## A crystal with a chosen volume per atom among crystals that contain mercury

We look for a crystal among 8 crystals that contain mercury with a volume per atom of 33.90 Å³. A result within 0.30 Å³ counts. Each candidate is calculated on its own with r2SCAN50 in VASP.

The mean atomic mass of each candidate is already known. It is listed below.

<table>
<tr><th>candidate</th><th>structure</th><th>mean atomic mass (u)</th></tr>
<tr><td>MgHgSn2As4</td><td>I-4</td><td>95.3</td></tr>
<tr><td>MgHg3Te4</td><td>P-43m</td><td>142.1</td></tr>
<tr><td>HgTe</td><td>zinc blende</td><td>164.1</td></tr>
<tr><td>Hg3PbTe4</td><td>P-43m</td><td>164.9</td></tr>
<tr><td>GaHgSbSe</td><td>R3m</td><td>117.8</td></tr>
<tr><td>ZnHg3Te4</td><td>P-43m</td><td>147.2</td></tr>
<tr><td>GaHgSbS</td><td>R3m</td><td>106.0</td></tr>
<tr><td>GaHgSbTe</td><td>R3m</td><td>129.9</td></tr>
</table>

For crystals that contain mercury, earlier results show that the mean atomic mass and the volume per atom mostly rise together. So a higher mean atomic mass points to a larger volume per atom. I chose candidates with this in mind.

The search begins with GaHgSbSe. Its volume per atom is 27.90 Å³.

That value is too low. We move to a higher mean atomic mass and take HgTe, whose mean atomic mass is 164.1 u. The result is 33.78 Å³.

It meets the target within the tolerance. The search needed two runs to find this crystal.